This problem asks for the biaxial strain in the (001) plane that brings the mean nearest-neighbour distance of BaTiO3 (cubic perovskite) to 2.186 Å, within 0.001 Å. Each run is a PBE calculation in ABINIT 10.8.3. A run may be performed at each of the settings -1.2, 0, +1.2 and +2.4 %, but at no other setting.

Starting at 0 %, the calculation gives 2.182 Å. The current value is too low. It is known that stretching a crystal usually moves its atoms apart, so the search continues with +2.4 %, which yields 2.190 Å. A linear estimate from the last two results places the target at about +1.2 %. The closest setting available, +1.2 %, gives 2.186 Å. The result agrees with the target of 2.186 Å within the tolerance, so the search is complete after three runs.